Calculations with PBEsol, run in GPAW 26.7.0, are used here to find the pressure that brings the lattice parameter a of AlGaIn2As4 (P3m1) to 4.11 Å within 0.01 Å. The calculations can only be run at a fixed set of settings: 0, 1.5, 3 and 6 GPa.

At 0 GPa, the starting point, the result is 4.15 Å.

The result so far is too high, and physics points the way: pressure usually shortens the lattice parameters. Moving accordingly to 1.5 GPa gives 4.11 Å.

With that, the target of 4.11 Å is met within the tolerance after two runs.